The aim is to identify the biaxial strain in the (001) plane for which Mn2Cd4Te3Se3 (Pm) exhibits a density of 5.40 g/cm³ within 0.01 g/cm³. The calculations employ PBE as implemented in VASP. The available runs are restricted to settings of -3.6, -2.4, -1.2 and 0 %.

At 0 %, the first result is 5.18 g/cm³. The current value is too low. As stretching a crystal usually lowers its density, the appropriate next setting is -1.2 %, for which the calculation returned 5.25 g/cm³. The straight line through the preceding two runs meets the target at roughly -3.8 %. At the nearest available setting, -3.6 %, the result is 5.40 g/cm³. At -3.6 %, the result of 5.40 g/cm³ satisfies the target of 5.40 g/cm³, concluding the search after three runs.